The task here is to find the strain along [111] under uniaxial stress at which the mean nearest-neighbour distance of Be2C (antifluorite) comes to 1.839 Å, within 0.002 Å. We answer it by calculation with PBEsol in VASP 6.6.1. Calculations are available only at the following settings: -2.25, -1.5, -0.75 and 0 %.

At 0 %, the starting point, the result is 1.869 Å. The value so far is too high. Since stretching a crystal usually moves its atoms apart, the next setting lies on the side that corrects this, and it is -0.75 %. It gives 1.854 Å. The last two runs, joined by a straight line, point to roughly -1.50 %. At -1.5 %, the nearest available setting, the result is 1.840 Å. With this result inside the tolerance, the search is complete. It took three runs.